Matching a target mean nearest-neighbour distance in ZnAg2SnS4 (I-4) by varying the pressure

The target is a mean nearest-neighbour distance of 2.3361 Å for ZnAg2SnS4 (I-4), to within 0.0070 Å. Runs with r2SCAN in the unnamed code at different values of the pressure are used to locate it. Only the settings 0, 2, 4 and 8 GPa were available for the runs.

At 0 GPa, the starting point, the result is 2.4024 Å. With the value too high, the choice of the next setting follows from the fact that pressure usually brings the atoms closer together. Accordingly, 2 GPa is tried next, and it yields 2.3786 Å.

Based on a linear estimate through the last two runs, the target should lie at about 5.6 GPa. At 4 GPa, the nearest available setting, the result is 2.3579 Å. From a straight line through the latest two values, the target falls at roughly 6.1 GPa. Running the nearest setting, 8 GPa, gives 2.3234 Å. The search ends without a setting inside the tolerance. The target of 2.3361 Å falls between the results for 4 GPa and 8 GPa, which are adjacent among the available settings, yet both miss it. 8 GPa comes closest, with 2.3234 Å. Interpolating linearly between the two gives an estimate of about 6.5 GPa.

All runs discussed so far are summarized in the following table, listed in the sequence in which they were carried out.

| pressure (GPa) | mean nearest-neighbour distance (Å) |
|---|---|
| 0 | 2.4024 |
| 2 | 2.3786 |
| 4 | 2.3579 |
| 8 | 2.3234 |